Screening crystals that contain lithium for a target Young's modulus

The aim of this search is to find which of 12 crystals that contain lithium has a Young's modulus of 126.20 GPa, within 4.00 GPa. The Young's modulus is calculated for one candidate at a time with SevenNet-l3i5 in SevenNet 0.13.0. The candidates and their formation energies, as known from earlier calculations, are summarised below.

```
candidate      structure  formation energy (eV/atom)
LiMg2Au            P-3m1                      -0.382
LiBSe2              P3m1                      -0.345
LiInSnO4          Pmc2_1                      -1.722
LiAlNi4Se8         F-43m                      -0.396
Li12AgHg3          Pm-3m                      -0.253
LiZnAs      half-Heusler                      -0.531
LiLa2TaO6         P2_1/c                      -3.143
LiScTaS4            P2/m                      -1.388
NaLi2F3           P2_1/m                      -2.866
Sr2Li2AlSn        P6_3mc                      -0.305
Li2TiAl          Heusler                       0.080
Li2LuInO4          I-4m2                      -2.370
```

The choice among the candidates draws on earlier results for crystals that contain lithium, in which those with a higher formation energy mostly have a lower Young's modulus.

The search started from LiScTaS4, for which the calculated Young's modulus is 57.10 GPa. Since the value falls short of the target, the next candidate was chosen with a lower formation energy. This is LiLa2TaO6, at -3.143 eV/atom, and the result was 123.62 GPa. The result matches the target of 126.20 GPa, so this is the crystal that was looked for.